**Selecting a candidate by band gap from crystals that contain tellurium**

Question: which of 10 crystals that contain tellurium has a band gap of 2.5 eV, within 0.1 eV? The band gap is calculated for one candidate at a time with HSE06@PBE in GPAW. Relaxation of the crystal structures had been carried out with PBE beforehand. The mean atomic mass of every candidate is already known and is listed below.

| candidate | structure | mean atomic mass (u) |
|---|---|---|
| SbAs3Te5Se | Cm | 106.35 |
| MgCdTe2 | Cm | 97.98 |
| MoTeBr | F-43m | 101.15 |
| MgCd2Te3 | I-4m2 | 105.32 |
| Mg3CdTe2Se2 | Cmm2 | 74.81 |
| MgZn2CdTe2Se2 | Cmm2 | 85.08 |
| Ba3Zn3As2TeO14 | P321 | 48.24 |
| Mg3Zn3TeSe3S2 | P31m | 58.14 |
| CaTe | rock salt | 83.84 |
| Cd5Te3Se2 | Cm | 110.28 |

For crystals that contain tellurium, earlier results link a higher mean atomic mass to a smaller band gap in most cases. The choice of candidates follows that trend. Starting with MgCd2Te3 gives a band gap of 1.8 eV. Since the result falls short, MgZn2CdTe2Se2 is chosen for its lower mean atomic mass of 85.08 u. Result: 1.6 eV. Contrary to the trend, MgZn2CdTe2Se2 moves the result away from the target. The search proceeds with mean atomic mass as a rough guide only. Next, Mg3CdTe2Se2, picked for its lower mean atomic mass of 74.81 u because the last value was too low. It returns 2.2 eV. The value is below target. A lower mean atomic mass should help, so Mg3Zn3TeSe3S2 (mean atomic mass 58.14 u) was run next and gives 2.6 eV. The crystal meets the requirement, so no further candidates are checked. Total: four runs.